We need the pressure that brings the mean nearest-neighbour distance of Si2Sn3Pb3 (Pmm2) to 2.725 Å, within 0.002 Å. Runs are made with PBEsol in Quantum ESPRESSO. We can run at 0, 0.5, 1 and 2 GPa and at no other setting.

The first run is at 0 GPa. It gives 2.736 Å. The value so far is too high. Since pressure usually brings the atoms closer together, the next setting is 1 GPa. It gives 2.716 Å. A straight line through the last two runs reaches the target at about 0.55 GPa. The nearest available setting is 0.5 GPa. It gives 2.726 Å. That meets the target of 2.725 Å within the tolerance. No further runs are needed.